Which share of O replaced by S gives BaO (NiAs type) a density of 6.4 g/cm³, to within 0.1 g/cm³? PBEsol runs in VASP settle this. Only the settings 0, 25, 50, 87.5 and 100 % are available for runs.

The first run, at 50 %, gives 5.1 g/cm³. This is too low, and one run does not show which way to go. A second run at 25 % gives 5.7 g/cm³. The step helped but did not reach the target. A run further on, at 0 %, yields 6.4 g/cm³. This lies within the tolerance of the target, so no further run is needed. Total: three runs.